The task is to find, among 10 point defects in crystals that contain nitrogen, a crystal whose maximum gap near the Fermi level is 3.421 eV within 0.060 eV. Each candidate is calculated in turn with LDA, using the unnamed plane-wave code. From earlier calculations, the candidates have the following distances to the site's neighbours:

```
candidate   crystal structure                                                              defect  mean distance to neighbours (Å)
Hf3Ti3N4O6               Amm2                                           F-doped, cell of 48 atoms                             2.14
Sc3In2N5                 R-3m                                          Al-doped, cell of 30 atoms                             2.13
Sc2InN3                 P-3m1  Mg-doped, +3% biaxial strain in the (0001) plane, cell of 24 atoms                             2.30
Zr2SN2               P6_3/mmc                                           F-doped, cell of 40 atoms                             2.91
AlGa2N3                  P3m1                                          Sn-doped, cell of 48 atoms                             2.07
YSc2In2N5                Imm2                                           O-doped, cell of 30 atoms                             2.32
Sc3InN4                  Cmmm                                           O-doped, cell of 32 atoms                             2.28
Ga2InN3                  P3m1                                          Mg-doped, cell of 36 atoms                             2.01
Si3Ge3N8                 Imm2                                          Al-doped, cell of 28 atoms                             1.86
H4NF                   P6_3mc                                           C-doped, cell of 36 atoms                             1.21
```

Earlier results for point defects in crystals that contain nitrogen show that those with a larger distance to the site's neighbours mostly have a smaller maximum gap near the Fermi level. This guides the choice of the next candidate.

1. First comes F-doped Hf3Ti3N4O6, whose maximum gap near the Fermi level is 1.996 eV.
2. This is too low, so the next candidate has a smaller distance to the site's neighbours: C-doped H4NF, at 1.21 Å. It gives 3.407 eV.

Its value matches the target of 3.421 eV within the tolerance, so this is the crystal we were looking for.